We ask at which share of Nb replaced by Mo the lattice parameter b of Nb2SeS3 (single layer) reaches 5.88 Å, within 0.01 Å. SevenNet-0 calculations in SevenNet answer this. Calculations are available only at 0, 25, 50, 75 and 100 %.

We start at 100 %. This gives 5.58 Å.

The search began at an end of the available settings. That result falls short of the target. The next candidate is 75 %, on the only side left. It yields 5.66 Å.

A straight line through the last two runs reaches the target at about 6 %. The nearest available setting is 0 %. It gives 5.88 Å.

This value is close enough to 5.88 Å. The search is complete after three runs.